## Finding the strain along [0001] under uniaxial stress that brings WMo2 (CdI2 type) to a chosen uniaxial stress

We look for the strain along [0001] under uniaxial stress that brings the uniaxial stress of WMo2 (CdI2 type) to 5.394 GPa, within 0.600 GPa, using PET-OMAD-S calculations in UPET. We can compute the crystal only at -2.4, -1.2, +1.2 and +2.4 %.

A first calculation at +1.2 % yields 2.808 GPa.

The current value is too low. It is known that more stretching needs more tensile stress, so the search shifts to +2.4 % and finds 5.258 GPa. That meets the target of 5.394 GPa within the tolerance, so no further runs are needed.